## Which pressure gives SrO (rock salt) the wanted band gap

The question is at which pressure the band gap of SrO (rock salt) reaches 3.825 eV, within 0.007 eV. I answered it with r2SCAN calculations in GPAW. The available settings for runs are 0, 5, 10 and 20 GPa, and no others.

Run one, at 20 GPa: 3.686 eV. With the first run at the limit of the range giving a value that was too low, every remaining setting lies on one side of it. Next in line was 5 GPa, which gave 3.822 eV. That is close enough to 3.825 eV, so no further runs are needed.